In this example, runs with PBEsol in the unnamed plane-wave code are made at different settings of strain along [001] under uniaxial stress until the mean nearest-neighbour distance of Nb2O5 (C2/m) lies within 0.0010 Å of 1.8709 Å. Calculations are available only at the following settings: -3, -2, -1 and 0 %.

The search starts at 0 %. The result there is 1.8588 Å. Since the first run sat at the end of the available range and fell short of the target, the remaining candidates all lie on one side. −2 % is taken next and yields 1.8675 Å.

The last two results, joined by a straight line, meet the target at about −2.8 %. At −3 %, the available setting closest to this, the result is 1.8740 Å. Neither −3 % nor −2 % gives a result within the tolerance, although these neighbouring settings bracket the target of 1.8709 Å. Of the two, −3 % is closer, with 1.8740 Å. Interpolating linearly between them gives about −2.5 % for the target.